**Adjustment of share of S replaced by Te to reach a target mean nearest-neighbour distance in MoS2 (R3m)**

The search concerns MoS2 (R3m) and asks which share of S replaced by Te brings its mean nearest-neighbour distance to 2.72 Å, within 0.02 Å. The answer is obtained from rev-vdW-DF2 calculations in VASP 6.6.1. Calculations are available only at 0, 12.5, 62.5, 75 and 100 %.

At 75 %, the starting point, the calculation gives 2.57 Å. This is below the target. As a single run does not show which direction to take, a second run is made at 62.5 %. It gives 2.54 Å. The previous step proved to be in the wrong direction. The next run is placed on the other side, at 100 %, and returns 2.73 Å. This is within the tolerance of the target, and the search ends here.